Finding the biaxial strain in the (001) plane at which ZnFeSeS (Cm) reaches a given density

Calculations with PBE in VASP are used to find the biaxial strain in the (001) plane that brings the density of ZnFeSeS (Cm) to 4.491 g/cm³, within 0.007 g/cm³. Calculations are available only at the following settings: 0, +0.8, +1.6 and +2.4 %.

At 0 %, the first run yields 4.587 g/cm³. It is known that stretching a crystal usually lowers its density. As the value is too high, the search moves to +0.8 % and obtains 4.541 g/cm³. By a linear estimate, the target lies at about +1.67 %. The next run uses the nearest available setting, +1.6 %, and gives 4.493 g/cm³. The target of 4.491 g/cm³ is thus met within the tolerance, and the search stops here.